This record follows a search for the biaxial strain in the (100) plane that brings the in-plane stress of Ca3Zr3Sn2C2 (P-4m2) to -1.1 GPa, within 0.2 GPa. All runs used PBEsol in GPAW 26.7.0. Results can be looked up for the settings -1, -0.5, +0.5 and +1 %, but not for any intermediate setting.

A first calculation at +1 % yields 2.0 GPa.

Given that the value is too high and that more stretching needs more tensile stress, the appropriate next setting is -0.5 %. It yields -1.1 GPa. The result lies within the tolerance, and no further runs are needed.